Using GPAW 26.7.0 with PBE, candidates from 13 crystals of space group Fmm2 are calculated one by one until the band gap matches 0.84 eV within 0.04 eV. For each candidate, the volume per atom was obtained in earlier calculations. The values are collected here.

```
candidate     volume per atom (Å³)
Cs2Au2Br3Cl3                 35.13
K2Au2I3Cl3                   38.02
Cs2SnI3Cl3                   42.36
Al3InCu2                     16.30
W3GePb5                      21.78
W3Si5Ge                      13.99
VCo2MoSi2                    14.06
Cs2AgAuI3Cl3                 39.32
Zn2Pb2TeSe3                  32.40
Si3CO8                       15.93
Cu3AsP2Cl2                   20.79
MnCoNi2B2                     8.93
Zn2Cd2TeSe3                  27.84
```

Earlier results for crystals of space group Fmm2 show that those with a larger volume per atom mostly have a larger band gap, and this guides the choice.

The first candidate is W3Si5Ge, with a band gap of 0.00 eV. Too low. A larger volume per atom is needed, so Cu3AsP2Cl2 (20.79 Å³) is next, giving 0.00 eV. That is too low, so the next candidate should have a larger volume per atom: Zn2Cd2TeSe3, with 27.84 Å³. It gives 0.63 eV. A straight line through the last two results puts the target at a volume per atom of about 30.19 Å³. Among the candidates left, Zn2Pb2TeSe3 comes nearest (32.40 Å³), and it gives 0.51 eV. Contrary to the rule of thumb, the result for Zn2Pb2TeSe3 lies further from the target, which shows that volume per atom is not all that matters. We carry on. With the value below the target, Cs2Au2Br3Cl3 is chosen for its larger volume per atom of 35.13 Å³. It yields 0.86 eV. The search among the candidates therefore ends with this crystal, whose result lies within the tolerance.